**A target band gap among crystals of two elements**

Among 11 crystals of two elements, the aim is to find one whose band gap equals 5.252 eV to within 0.100 eV. Candidates are calculated one after another with RPBE in VASP 6.6.1. Structural relaxation preceded these calculations and was performed with r2SCAN. Each candidate's mean atomic mass is known in advance and appears in the following table.

| candidate | mean atomic mass (u) |
|---|---|
| GeO2 (P6_222) | 34.88 |
| BaO2 (Pnma) | 56.44 |
| GaN (wurtzite) | 41.87 |
| GeO2 (P3_221) | 34.88 |
| TiRu (CsCl type) | 74.47 |
| AlRu (CsCl type) | 64.03 |
| GeO2 (fluorite) | 34.88 |
| Ag3W4 (Fmm2) | 151.28 |
| BN (wurtzite) | 12.41 |
| GeO2 (Pccn) | 34.88 |
| SiGe (wurtzite) | 50.36 |

Within crystals of two elements, earlier results link a higher mean atomic mass to a smaller value of band gap in most cases. The candidates are chosen accordingly.

The calculation for Ag3W4, taken first, yields 0.000 eV.

Because the result is too low, BaO2 is calculated next. Its mean atomic mass of 56.44 u is lower, and it yields 3.679 eV.

The last two results, joined by a straight line, point to a mean atomic mass of about 15.89 u. BN, with 12.41 u, is the closest remaining candidate and gives 5.262 eV.

This crystal matches the target 5.252 eV, so the search stops here after three runs.